We want to know the biaxial strain in the (11-20) plane at which SiGe (wurtzite) has a minimum optical phonon frequency of 75 cm⁻¹, to within 1 cm⁻¹. The runs below were done with PET-OMAD-S in UPET. Keep in mind that runs exist for -2.4, -1.2, 0, +1.2 and +2.4 % only.

We start at 0 %, which gives 68 cm⁻¹. Too low. Since one point says nothing about the direction, we make a second run at +1.2 %, which gives 72 cm⁻¹. From a linear estimate based on the last two runs, the target should lie at about +2.1 %. Running at +2.4 %, the closest available setting, gives 75 cm⁻¹. With this result the target of 75 cm⁻¹ is met, and the search ends.